The aim of this series is to determine at which biaxial strain in the (110) plane the density of BeS (zinc blende) reaches 2.30 g/cm³, within 0.01 g/cm³. Calculations with r2SCAN in VASP are used to answer this. It should be noted that results can be obtained only at -1.5, -0.75, 0, +0.75 and +1.5 %.

The initial run was made at 0 % and produced 2.36 g/cm³. Because stretching a crystal usually lowers its density, a value that is too high indicates which side of the range to pursue. The run at +0.75 % was chosen on that basis and yields 2.33 g/cm³. A straight line through the last two runs reaches the target at about +1.50 %. The nearest available setting is +1.5 %, which gave 2.30 g/cm³. The tolerance is met, and the search is accordingly closed.